The problem is to find the share of Zn replaced by Cd at which the mean nearest-neighbour distance of ZnTe (zinc blende) reaches 2.70 Å, within 0.01 Å. Calculations with bond-order in LAMMPS are used to answer it. Calculations are available only at the following settings: 0, 25, 50, 75 and 100 %.

Starting at 50 %, we obtain 2.67 Å. This value is too low. One run alone cannot show which way to go, so we next calculate at 25 %, with the result 2.64 Å. Drawing a straight line through the two most recent points, we expect the target at roughly 75 %. The closest setting we can use is 75 %. It gives 2.70 Å. This agrees with the target within the tolerance, and the search concludes.